### Finding the right biaxial strain in the (0001) plane for the minimum direct gap of Ga8Se5S3 (P3m1)

Our aim was to tune the biaxial strain in the (0001) plane until the minimum direct gap of Ga8Se5S3 (P3m1) came within 0.04 eV of 1.95 eV. All runs were done in GPAW 26.7.0 with r2SCAN+D3(BJ). Only the settings -1, 0, +1 and +2 % were possible for the runs.

We started at 0 % and got 1.66 eV. The result is too low. With only one point the direction is unclear, so we checked +1 % as well: 1.41 eV. From a straight line through the last two runs we expect the target at about -1.2 %. The nearest setting is -1 %, giving 1.92 eV. That is within the tolerance, so the search stops here.